Picking one of the crystals of space group P6_3mc by its minimum optical phonon frequency

The task is to find which of 13 crystals of space group P6_3mc reaches a minimum optical phonon frequency of 124.29 cm⁻¹ ±2.00 cm⁻¹. Candidates are run one by one with r2SCAN in GPAW.

Previous calculations provide the mean nearest-neighbour distance for each candidate, listed below.

| candidate | mean nearest-neighbour distance (Å) |
|---|---|
| Zn2TeS | 2.412 |
| Ge3C | 2.131 |
| HgS | 2.574 |
| SiGe | 2.399 |
| Cd2SeS | 2.571 |
| ZnTe | 2.635 |
| SiGe3 | 2.425 |
| Hg2TeS | 2.645 |
| SiSn3 | 2.659 |
| ZnHgS2 | 2.386 |
| GeC | 1.978 |
| Hg2SeS | 2.604 |
| ZnCdSe2 | 2.502 |

Going by past results for crystals of space group P6_3mc, those with a larger mean nearest-neighbour distance mostly show a lower minimum optical phonon frequency, and the candidate is chosen accordingly. The first candidate is SiGe, with a minimum optical phonon frequency of 56.07 cm⁻¹. Fell short. Next, Ge3C, whose mean nearest-neighbour distance is smaller at 2.131 Å, gives 56.40 cm⁻¹. Too low. A smaller mean nearest-neighbour distance should help, so the next candidate is GeC, with a mean nearest-neighbour distance of 1.978 Å. It gives 122.95 cm⁻¹. This crystal fits, so the search stops.